Cd (hcp), lattice parameter a. Want 3.1329 Å, within 0.0100 Å. Will scan share of Cd replaced by Mg. r2SCAN calculations in VASP 6.6.1. Settings are limited to 0, 16.7, 50, 83.3 and 100 %. Other values cannot be run.

First run at 100 %: 3.1741 Å. The value from the first run was too high. That run was already at an end of the available settings. So the search moves to the one side left. Next is 50 %, with 3.0787 Å. A line through the last two points hits the target near 78 %. Closest option is 83.3 %. Got 3.1372 Å. This is within the tolerance of the target. The search ends.